For HfTiO4 (P2/c), the strain along [001] under uniaxial stress is sought at which a minimum direct gap of 3.137 eV is obtained, with a tolerance of 0.005 eV. All runs were carried out with PBE in GPAW. The settings accessible to the calculations are restricted to -1, -0.5, 0, +0.5 and +1 %.

At +0.5 %, a value of 3.112 eV is obtained. This value is too low. Since a single run does not show in which direction the setting must be changed, a second calculation is performed at +1 %, which gives 3.086 eV. A straight line through the last two results reaches the target at about +0.02 %. The nearest available setting, 0 %, gives 3.137 eV. This is within the tolerance of the target, 3.137 eV, and the search was ended after three runs.